This search asks which of 10 crystals of four elements has a band gap of 0.55 eV to within 0.10 eV. Candidates are calculated one by one with PBE+D3(BJ), using GPAW 26.7.0. Structure relaxation had been done separately, with LDA. We already know the mean atomic mass of all candidates. It is listed here.

```
candidate,structure,mean atomic mass (u)
Al6SbAs3N2,P3m1,44.70
GaInAsN,P3m1,68.37
Zn4TeSe2S,Amm2,72.39
Ga6SbAs3N2,P3m1,66.07
Zn2SiGeN4,P2_1,35.94
AlGa3In2Sb6,P3m1,99.70
MgZnAl4O8,F-43m,23.26
GaInAsP,P3m1,72.61
AlGa5AsP5,Cm,50.45
In6SbAs3N2,P3m1,88.62
```

Among crystals of four elements, a higher mean atomic mass has in earlier results mostly gone with a smaller band gap, and we use this to pick the next candidate.

1. For Zn2SiGeN4, the first candidate, the band gap is 2.88 eV.
2. Since the value is too high, we move to Zn4TeSe2S, which has a higher mean atomic mass (72.39 u). The result is 0.77 eV.
3. Linear estimation from the last two results points to a mean atomic mass of about 76.19 u. Next is GaInAsP, closest at 72.61 u, giving 0.53 eV.

This crystal is the one we were looking for.